### Selecting a crystal with a prescribed surface energy from films that contain tin

This section searches 11 films that contain tin for a surface energy of 2.1 J/m², with a tolerance of 0.1 J/m². Each candidate is calculated in turn with rigid-ion Morse using LAMMPS. Earlier calculations give the mean nearest-neighbour distance of each candidate, listed in the following table.

\begin{tabular}{lrrr}
\hline
candidate & crystal structure & film & mean nearest-neighbour distance (Å) \\
\hline
SnO2(001) & Pa-3 & 5.1 Å & 1.966 \\
Ba2SnO4(001) & I4/mmm & 13.4 Å & 2.269 \\
CaSnO3(001) & Pnma & 8.4 Å & 2.074 \\
SnSiO4(010) & Cmmm & 13.0 Å & 1.822 \\
Si2SnO6(001) & C2/c & 5.1 Å & 1.653 \\
Sr2TiSnO6(100) & P4/mbm & 11.3 Å & 2.052 \\
Mg2SnO4(010) & Pbam & 14.7 Å & 1.987 \\
TiSnO4(100) & Pmn2\_1 & 4.6 Å & 1.865 \\
Mg2Sn3O8(100) & C2/m & 4.9 Å & 1.990 \\
Sr2SnO4(110) & Cmce & 5.2 Å & 2.127 \\
Ba2Sn3O8(110) & C2/m & 11.4 Å & 2.103 \\
\hline
\end{tabular}

Within films that contain tin, earlier results link a larger mean nearest-neighbour distance to a smaller value of surface energy in most cases. The candidates are chosen accordingly.

1. For Mg2Sn3O8(100), the first candidate, the calculation gives 0.6 J/m².
2. This result is too low, so the next candidate has a smaller mean nearest-neighbour distance: Si2SnO6(001), with 1.653 Å. It gives 2.1 J/m².

This crystal matches the target 2.1 J/m², so the search stops here after two runs.